**Finding the pressure at which MoSi2 (I4/mmm) has the desired lattice parameter c**

The aim is to find the pressure at which the lattice parameter c of MoSi2 (I4/mmm) comes to 7.71 Å, within 0.01 Å. Calculations with PET-OMAD-S in UPET 0.3.1 are used for this. Calculations are possible at 0, 3, 6 and 12 GPa and at no other settings.

The search begins at 3 GPa, with a result of 7.79 Å.

The value obtained is too high. Physically, pressure usually shortens the lattice parameters. The search accordingly proceeds to 12 GPa, with a result of 7.71 Å.

This agrees with the target of 7.71 Å within the tolerance. The search stops.